This section seeks the biaxial strain in its plane that brings the mean nearest-neighbour distance of WTe2 (single layer) to 2.7200 Å, within 0.0007 Å. The calculations are done with r2SCAN in VASP 6.6.1. Within this work, runs are possible at -1, -0.5, 0, +0.5 and +1 % and at no other settings.

First, 0 % is tried, giving 2.7228 Å. It is known that stretching a crystal usually moves its atoms apart. With the present value too high, the next run therefore uses -1 %, which yields 2.7165 Å. Drawing a straight line through the last two results puts the target at about -0.44 %, so the next run is at -0.5 %, the nearest setting available. It gives 2.7199 Å. Since this result is close enough to the target of 2.7200 Å, the search ends.